Calculations with PBE, run in VASP, are used to find the biaxial strain in the (0001) plane that gives Al2InN3 (P-3m1) an in-plane stress of 5.098 GPa within 1.000 GPa. Calculations are possible at -2, -1, +1 and +2 % and at no other settings.

Starting at +2 %, the result is 9.888 GPa. It is known that more stretching needs more tensile stress. With the current value too high, this points to -1 % as the next setting, which gives -5.632 GPa.

A linear estimate through the two latest runs gives about +1.1 %. The run at the nearest setting, +1 %, yields 5.161 GPa. Since this is within the tolerance, the search is closed, having taken three runs in total.